To find the pressure at which GaInO3 (I4/mcm) has a band gap of 0.536 eV (within 0.007 eV), I did a series of PBE runs with VASP 6.6.1. I should mention that I'm limited to 0, 3, 6, 9 and 12 GPa, and runs at any other setting aren't possible.

At 0 GPa, the starting point, the result was 0.414 eV. The first run used a setting at one end of the range, and its result was too low. That leaves only the settings on one side, so I tried 6 GPa next, which gave 0.515 eV. Still short of the target, though heading the right way, so I pushed on to 9 GPa and got 0.535 eV. That falls within the tolerance, so no further runs were needed.